At which pressure does the Fermi velocity of YSe (rock salt) reach 8.591 ×10⁵ m/s, within 0.008 ×10⁵ m/s? PBE calculations in Elk answer this. Before these calculations, all structures had been relaxed with PBEsol. Calculations are available only at 0, 0.5, 1 and 1.5 GPa.

The first run, at 0 GPa, gives 8.488 ×10⁵ m/s. Starting from an end of the range gave a value that was too low. All remaining settings lie on one side, and 0.5 GPa is next. The result is 8.540 ×10⁵ m/s. A straight line through the two latest results meets the target near 0.99 GPa, so the next run uses 1 GPa and gives 8.592 ×10⁵ m/s. This matches the target within the tolerance. The search ends here, after three runs.